**Identifying a crystal with a prescribed longitudinal speed of sound among crystals that contain aluminium**

We searched among 11 crystals that contain aluminium for one with a longitudinal speed of sound of 4.898 km/s, within 0.100 km/s, calculating the longitudinal speed of sound with PET-MAD-S 1.6 in UPET for one candidate at a time.

The following table gives, for each candidate, the volume per atom known from earlier calculations.

```
candidate     structure  volume per atom (Å³)
AlIn5SbAs3PN         P1                  25.4
ScAlGa2N4            Pm                  11.9
AlW3C2         P6_3/mmc                  12.4
Al2GaIn2As5         R3m                  25.1
AlW6SiC4          P-6m2                  12.1
AlGaRh2         Heusler                  13.3
Al2GaP2N           P3m1                  16.9
Ti4Al3           P6_3/m                  16.4
Zr6AlSiC4         P-6m2                  15.7
AlIn2SbAs2        I-4m2                  28.4
Al4RuOs          Pmc2_1                  13.9
```

The choice of candidates was guided by earlier results for crystals that contain aluminium, in which a larger volume per atom mostly goes together with a lower longitudinal speed of sound. The search started with Al2GaP2N, whose longitudinal speed of sound comes out as 7.345 km/s. This is above the target, so we turned to a crystal with a larger volume per atom, namely AlIn2SbAs2 (28.4 Å³), which gives 4.253 km/s. A straight line through the last two results puts the target at a volume per atom of about 26.0 Å³. Of those left, AlIn5SbAs3PN comes nearest (25.4 Å³), and it gives 4.387 km/s. This is below the target, so we turned to a crystal with a smaller volume per atom, namely Al2GaIn2As5 (25.1 Å³), which gives 4.684 km/s. Taken together with the rule that guided the search, the results so far place the desired crystal at a volume per atom between 16.9 Å³ and 25.1 Å³. None of the candidates that remain untried falls within this interval, so the search ends here without a match. The closest value obtained was that of Al2GaIn2As5, at 4.684 km/s.